### Exercise: screening crystals of space group P-3m1 for a chosen effective electron mass

Using GLLB-SC in GPAW, I calculate the effective electron mass of 9 crystals of space group P-3m1 one by one until one comes to 0.32 mₑ, within 0.01 mₑ. I took crystal structures that had already been relaxed with PBEsol. For each candidate, the minimum direct gap is known from earlier work, and I collect the values in the following table.

```
candidate  minimum direct gap (eV)
BaPb2S3                      2.309
BaCa2Sb2                     2.774
BaZn2F6                      7.549
Al2GaN3                      5.780
BaCa2F6                     12.636
CaMg2Sb2                     2.447
AlGa2InO6                    4.399
MgAl2C2                      4.394
BaMg2Sb2                     2.576
```

For crystals of space group P-3m1, a larger minimum direct gap has mostly gone with a larger effective electron mass in earlier results, and this guides my choice.

For BaMg2Sb2, the first candidate, I get an effective electron mass of 0.34 mₑ.

Since the value is too high, I move to BaPb2S3, whose minimum direct gap is smaller at 2.309 eV. The result is 0.30 mₑ.

I need a higher value, so I go to a crystal with a larger minimum direct gap. For CaMg2Sb2, with 2.447 eV, I get 0.32 mₑ.

This is the crystal I was after, which ends the search.